Using MACE with MACE-MPA-0, we vary the share of Ti replaced by Hf for Y4Ti3SnO14 (R-3m) until its volume per atom comes to 12.9 Å³, within 0.1 Å³. Only the settings 0, 33.3, 66.7 and 100 % can be computed, and the search is restricted to them.

At 100 %, the first result is 13.2 Å³. Run one was made at the edge of the available settings. Its value was too high, which leaves settings on one side only. Setting 33.3 % comes next and gives 12.6 Å³.

The straight line through the last two results meets the target at roughly 67 %. Running at the nearest setting, 66.7 %, gives 12.9 Å³. That meets the target of 12.9 Å³ within the tolerance. The search ends after three runs.